Share of Ca replaced by La as a control on the density of Sr3Ca4 (Cm)

We sought the share of Ca replaced by La at which the density of Sr3Ca4 (Cm) reached 4.49 g/cm³ to within 0.10 g/cm³, using PBEsol calculations in Quantum ESPRESSO 7.5. Runs were possible only at 0, 37.5, 62.5, 87.5 and 100 %.

At 100 %, the first result was 4.81 g/cm³.

Because the first run, at an extreme setting, already gave a value that was too high, the search could only move in one direction. 87.5 % came next and gave 4.49 g/cm³. This was within the tolerance, and the search ended after two runs.